**Screening crystals that contain niobium for a given formation energy**

The task is to find, among 10 crystals that contain niobium, one whose formation energy is −0.5341 eV/atom to within 0.0900 eV/atom. Each candidate is calculated in turn with MACE-MPA-0 in MACE. Before starting, it helps to look at what is already known. The mean nearest-neighbour distance of each candidate has been calculated before and is given below.

| candidate | structure | mean nearest-neighbour distance (Å) |
|---|---|---|
| Nb2Co3Ru3 | P-4m2 | 2.655 |
| Nb2CuRu | P4/mmm | 2.748 |
| NbVNi6 | C2/m | 2.532 |
| TaNb2 | I4/mmm | 2.868 |
| LiNbO3 | C2/m | 2.001 |
| NbMnFe4 | P-6m2 | 2.486 |
| NbCrN | P4/nmm | 2.059 |
| ZrNbPb2O6 | Pmm2 | 2.109 |
| K2NbBiO6 | Fm-3m | 2.213 |
| NbAgS3 | R3c | 2.375 |

Earlier results for crystals that contain niobium show that those with a larger mean nearest-neighbour distance mostly have a higher formation energy. We use this to guide the choice.

The first candidate is NbMnFe4, and its formation energy comes out as −0.0541 eV/atom. That is too high, so we turn to a crystal with a smaller mean nearest-neighbour distance: NbAgS3, with 2.375 Å. It gives −0.4727 eV/atom. This crystal is the one we were looking for, since its result lies within the tolerance of the target.